Which of 13 crystals of four elements has a band gap of 1.296 eV, within 0.070 eV? The band gap is calculated with LDA in CP2K, one candidate at a time. From previous calculations, the formation energy of every candidate is known. The table lists them.

| candidate | structure | formation energy (eV/atom) |
|---|---|---|
| Sc3GaInN5 | R3m | -1.48 |
| YScGa2N4 | P2/m | -1.23 |
| MgCdPb2N4 | I-4 | 0.07 |
| Cu2HgSiTe4 | I-42m | -0.07 |
| Ga2In4Sb3As3 | P3m1 | -0.13 |
| MgZnCdS3 | C222_1 | -1.00 |
| CaSiSnO5 | C2/c | -2.77 |
| Si5Ge4PbC2 | Cm | 0.35 |
| Sc2InCuO4 | P-6m2 | -2.70 |
| ZnPbTeSe | R3m | -0.30 |
| In2BSb2P | I-4m2 | 0.19 |
| Al3Ga5Sb3As5 | P3m1 | -0.26 |
| AlGa2BP4 | R3m | -0.30 |

For crystals of four elements, earlier data suggest the formation energy and the band gap mostly move in opposite directions: a higher formation energy usually means a smaller band gap. This steers the search.

First up is AlGa2BP4, which gives 0.906 eV. That is too low, so a crystal with a lower formation energy is next: YScGa2N4, whose formation energy is -1.23 eV/atom. It gives 1.344 eV. That matches 1.296 eV closely enough, so this crystal is the one.